## Screening crystals of space group Cm that contain sulfur by formation energy

The target was a formation energy of -0.540 eV/atom, within 0.050 eV/atom, among 13 crystals of space group Cm that contain sulfur. Calculations used PET-MAD-S 1.6 in UPET 0.3.1, one candidate at a time.

The candidates and their known mean atomic masses are listed below.

```
candidate	mean atomic mass (u)
Zn4HgSe2S3	71.6
Al4Cd2Se5S3	58.8
SnPb5Se3S3	124.0
Hf2Ti2SeS7	63.0
Mg4Se3S	45.8
Cd2SeS	84.0
Hg2SeS	128.1
Hg4TeS3	128.3
Cd5Hg5Se8S2	113.0
Ge2Sb2S5	61.0
Zn2SeS	60.4
Be6TeS5	28.5
Cd4TeS3	84.2
```

Earlier results for crystals of space group Cm that contain sulfur showed that those with a higher mean atomic mass mostly had a higher formation energy. This trend guided the choice of candidates.

1. First, Cd2SeS was calculated. Its formation energy came out as -0.796 eV/atom.
2. Since the value fell short of the target, Cd5Hg5Se8S2 was chosen for its higher mean atomic mass of 113.0 u. Its result was -0.508 eV/atom.

It matched -0.540 eV/atom within the tolerance, which identified it as the crystal looked for. The search took two runs.